### The biaxial strain in the (001) plane at which RbKDy2S4 (C2/m) attains a specified mean nearest-neighbour distance

The aim is to find the biaxial strain in the (001) plane at which RbKDy2S4 (C2/m) attains a mean nearest-neighbour distance of 2.883 Å (tolerance 0.002 Å). Calculations with PBE in the unnamed plane-wave code are used to answer this. The admissible settings are limited to -3, -2, -1 and 0 %.

Starting at -2 %, the value obtained is 2.863 Å.

At this stage the result is too low. It is known that stretching a crystal usually moves its atoms apart. The search therefore moves to -1 %, where the value is 2.882 Å. The value is sufficiently close to the target of 2.883 Å, and the search is complete after two runs.